Which biaxial strain in the (11-20) plane gives ScTaS2 (P-3m1) the volume per atom we want?

The task is to find the biaxial strain in the (11-20) plane at which ScTaS2 (P-3m1) has a volume per atom of 16.575 Å³, within 0.050 Å³, using PBE calculations in VASP 6.6.1. Here the choice is restricted: a run can be set up at 0, +1.5, +3 and +4.5 %, but nowhere else.

Starting at 0 %, the calculation gives 16.340 Å³.

It is well established that stretching a crystal usually gives it more volume. Given that the current value is too low, +1.5 % is the natural next choice, and it yields 16.600 Å³.

With that, the target of 16.575 Å³ is met within the tolerance after two runs.

For exactly 16.575 Å³, interpolation between the runs gives a setting of about +1.36 %.